We sought, among 15 crystals of space group Cmcm, a crystal with a band gap of 1.749 eV to within 0.100 eV. Candidates were calculated one after another with LDA using GPAW. Prior to these calculations, the geometries were relaxed with PBEsol.

The following table gives the known mean atomic mass of each candidate.

```
candidate,mean atomic mass (u)
ZrPt,143.2
Sn,118.7
Al6Re,49.7
Na2SeO4,27.0
CdSO4,34.7
PbSbClO2,79.3
SrO2,39.9
Na2TeO4,33.9
Na2SnO3,35.4
AgAu2Sn,155.1
CePt,167.6
KAgO2,44.7
ScB2P3,26.6
Na2SO4,20.3
CsAgCl2,77.9
```

For crystals of space group Cmcm, earlier results indicate that the band gap is mostly smaller where the mean atomic mass is higher. The search made use of this relation.

1. The calculation for Na2SeO4, taken first, gives 3.238 eV.
2. As the result exceeds the target, we turned to a crystal with a higher mean atomic mass, namely PbSbClO2 (79.3 u), which yields 1.794 eV.

With the tolerance met, this crystal is identified as the one sought.